Search over share of K replaced by Sr for a target lattice parameter b of KSb2 (C2/m)

The question was at which share of K replaced by Sr the lattice parameter b of KSb2 (C2/m) reached 4.301 Å, within 0.002 Å. I answered it with calculations using SevenNet-l3i5 in SevenNet 0.13.0. Runs were possible at 0, 8.33, 16.67 and 25 % and at no other settings.

Starting at 0 %, I got 4.293 Å. The result from the first run, made at an end setting, was too low. Because no setting existed past that end, the search could only continue in one direction, and 16.67 % gave 4.308 Å. From a linear estimate based on the last two runs, the target lay at about 8.9 %. I used 8.33 %, the nearest setting available, and got 4.301 Å. With that run inside the tolerance, the search was complete after three runs.